## Screening crystals that contain chlorine for a target effective electron mass

Which of 10 crystals that contain chlorine has an effective electron mass of 0.40 mₑ, within 0.02 mₑ? The effective electron mass is calculated for one candidate at a time, with GFN1-xTB in tblite.

For each candidate, earlier calculations provide the minimum direct gap. These values are given in the table.

| candidate | minimum direct gap (eV) |
|---|---|
| Ag3BrCl2 (Immm) | 2.14 |
| Cu5AuCl6 (R3) | 0.98 |
| Ag3Br2Cl (P-3m1) | 1.94 |
| Cu3BrCl2 (Immm) | 1.48 |
| MgAg6Cl8 (Fm-3m) | 1.98 |
| CuCl (wurtzite) | 1.79 |
| Ag4Br3Cl (Pm-3m) | 3.08 |
| Cu4Br3Cl (Pm-3m) | 1.77 |
| CuCl (zinc blende) | 1.76 |
| Ag5AuCl6 (R3) | 2.08 |

For crystals that contain chlorine, earlier results link the minimum direct gap and the effective electron mass. A larger minimum direct gap mostly means a larger effective electron mass. The choice of candidates follows this rule.

First, Cu4Br3Cl is calculated. The result is 0.25 mₑ. Since the value is too low, we move to a larger minimum direct gap. The candidate is Ag3BrCl2 (2.14 eV), which gives 0.70 mₑ. A linear estimate from the last two results gives a minimum direct gap of about 1.89 eV. The closest remaining candidate is Ag3Br2Cl, at 1.94 eV. It gives 0.66 mₑ. This is too high, so the next candidate has a smaller minimum direct gap: CuCl (wurtzite), with 1.79 eV. It gives 0.40 mₑ. This matches the target of 0.40 mₑ. The search stops with this crystal.